# Which of the crystals of space group P3m1 that contain hydrogen has the wanted longitudinal speed of sound

The task is to find, among 10 crystals of space group P3m1 that contain hydrogen, a crystal with a longitudinal speed of sound of 3.861 km/s, to within 0.100 km/s. Each candidate is calculated separately with PET-OMAD-S in UPET. Known values of the volume per atom from earlier calculations are given for all candidates in the table below.

| candidate | volume per atom (Å³) |
|---|---|
| SrGaGeH | 18.547 |
| CaAlSiH | 16.725 |
| CaGeBH | 12.874 |
| BaGaSnH | 23.164 |
| SrAlSnH | 21.407 |
| SrGaSiH | 18.032 |
| CaGaSnH | 19.474 |
| BaGaSiH | 19.997 |
| RbGaSbH | 25.668 |
| SrAlSiH | 18.370 |

For crystals of space group P3m1 that contain hydrogen, earlier results link a larger volume per atom to a lower longitudinal speed of sound in most cases. The choice of candidates follows this rule. Starting with CaAlSiH, we get 6.674 km/s. The result exceeds the target. We pick a crystal with a larger volume per atom, RbGaSbH at 25.668 Å³, and obtain 3.256 km/s. The last two results, joined by a straight line, point to a volume per atom near 24.085 Å³. Running BaGaSnH, whose volume per atom of 23.164 Å³ is the nearest among those left, gives 3.565 km/s. A straight line through the last two results puts the target at a volume per atom of about 20.765 Å³. Of those left, SrAlSnH comes nearest (21.407 Å³), and it gives 4.210 km/s. This search ends after four runs with no match for the target of 3.861 km/s. By the search rule, the volume per atom of the wanted crystal should lie between 21.407 Å³ and 23.164 Å³. No candidate left on the list has a volume per atom there. The best result so far was that of BaGaSnH, at 3.565 km/s.